Our target is a Fermi velocity of 7.520 ×10⁵ m/s for AlNi (CsCl type), within 0.005 ×10⁵ m/s, and the setting to vary is the strain along [111] under uniaxial stress. Each run is an r2SCAN calculation in Quantum ESPRESSO. The structures used here come from an earlier relaxation with PBE, a different method from the one used for the values. The calculations can only be run at a fixed set of settings, however: -2, -1, 0, +1 and +2 %.

The opening run is made at 0 % and returns 7.491 ×10⁵ m/s. The result lies below the target. To learn which way to move, we need a second point, so the next run is at +1 %. It comes out at 7.473 ×10⁵ m/s. If the last two results are joined by a straight line, the target lies at about −1.6 %. The nearest setting available, −2 %, gives 7.563 ×10⁵ m/s. The linear estimate from the two latest runs is about −0.6 %. Running at −1 %, the nearest possible setting, gives 7.521 ×10⁵ m/s. That is within the tolerance, so the search stops here.